Finding the strain along [11-20] under uniaxial stress that gives Mg2GeSnO6 (R3) a target volume per atom

We want the strain along [11-20] under uniaxial stress at which Mg2GeSnO6 (R3) has a volume per atom of 10.66 Å³, give or take 0.01 Å³. The runs below use rigid-ion Morse in LAMMPS 22 Jul 2025. The choice is limited to -1, 0, +1 and +2 %, so any answer has to be one of those.

The first run, at +1 %, gives 10.71 Å³.

At this point the result is too high. The physics helps here: stretching a crystal usually gives it more volume. So 0 % is the sensible next step, and it returns 10.66 Å³.

That meets the target within the tolerance, and the search ends here.